Here we search for the biaxial strain in its plane that gives PtSnSe2S2 (single layer) an ionisation energy of 5.658 eV, to within 0.020 eV. The calculations are done with PBEsol, using VASP 6.6.1. We cannot choose any setting we like here. The only ones we can run are 0, +1.5, +3 and +4.5 %.

We begin at +1.5 %. This first run gives 5.549 eV.
We are too low so far. A single run does not show which way to go, so a second run at +4.5 % is needed. It gives 5.770 eV.
If we draw a straight line through the last two results, it meets the target at roughly +3.0 %. We take the closest available setting, +3 %, and get 5.664 eV.
This is close enough to the target of 5.658 eV, so the search ends after three runs.